Among 13 crystals of space group P6_3/mmc we look for a crystal whose mean nearest-neighbour distance is 3.20 Å to within 0.04 Å. Each candidate is calculated separately with PET-OMat-S, using UPET.

The search is guided by the mean atomic mass, which is known for all candidates:

| candidate | mean atomic mass (u) |
|---|---|
| Ti2AlSn | 60.36 |
| Ni | 58.69 |
| Ti2TaC2 | 60.14 |
| Mg3Sn | 47.91 |
| Zr2AlC | 55.36 |
| AlAuS2 | 72.02 |
| V3Pb | 90.01 |
| TiO2 | 26.62 |
| MnCoSn | 77.53 |
| SrRhAs | 88.48 |
| Mo2AlN | 58.22 |
| PbTe | 167.40 |
| LiCd3 | 86.04 |

Among crystals of space group P6_3/mmc, earlier results show a common trend: the higher the mean atomic mass, the larger the mean nearest-neighbour distance, in most cases. This trend directs the search. First, Mo2AlN is calculated, with a mean nearest-neighbour distance of 2.31 Å. Since the value falls short of the target, we turn to a crystal with a higher mean atomic mass, PbTe (167.40 u). Its result is 3.19 Å. The search ends here after two runs: this crystal meets the target.